Which of 11 films that contain cadmium has an ionisation energy of 5.4 eV, within 0.1 eV? The ionisation energy is calculated with PBE in VASP, one candidate at a time.

For each candidate, the band gap comes from earlier calculations. They are listed below.

```
candidate          crystal structure   film  band gap (eV)
Mg2ZnCdO4(11-20)                 R3m  6.2 Å          1.164
Zn3Cd2SeS4(11-20)                R3m  8.0 Å          1.984
Cd5Te3Se2(010)                    Cm  6.9 Å          1.432
CaCd2As2(11-20)                P-3m1  6.7 Å          0.199
ZnCd2SeS2(010)                  Imm2  4.1 Å          1.853
Cd5Te4Se(11-20)                  R3m  9.2 Å          1.331
CaCdAsCl(11-20)                P-6m2  9.3 Å          1.515
Zn2CdSe2S(010)                    Cm  6.1 Å          1.815
V2Cd2O7(110)                    C2/m  5.5 Å          2.526
Cd2HgSeS2(11-20)                P3m1  8.5 Å          1.199
CdSb2(100)                    Pna2_1  5.7 Å          1.076
```

Past calculations on films that contain cadmium point to a trend. A larger band gap mostly comes with a higher ionisation energy. This guides the choice of candidates.

We start with V2Cd2O7(110). The calculation gives 7.2 eV.

This is above the target. A candidate with a smaller band gap should help, and Mg2ZnCdO4(11-20) has one, at 1.164 eV. Its result is 5.2 eV.

A straight line through the last two results puts the target at a band gap of about 1.300 eV. Of the candidates left, Cd5Te4Se(11-20) comes nearest, at 1.331 eV. It gives 5.4 eV.

It lies within the tolerance, so this is the crystal that was sought. The search took three runs.